The question is which biaxial strain in its plane gives TaSnSeS3 (single layer) a film height of 2.91 Å, allowing 0.01 Å. It is settled by r2SCAN calculations in GPAW. Of all possible settings, only -1, 0, +1 and +2 % are covered by calculations.

A first calculation at +1 % returns 2.93 Å.

Too high, and with only one point the trend is unknown. A run at -1 % gives 2.99 Å.

Drawing a straight line through the two latest results puts the target near +1.7 %. At +2 %, the nearest setting, the result is 2.91 Å.

That result meets the target of 2.91 Å within the tolerance, so no further runs are needed.

The runs described above are listed below in the order in which they were made.

```
strain (%)  height (Å)
1                 2.93
-1                2.99
2                 2.91
```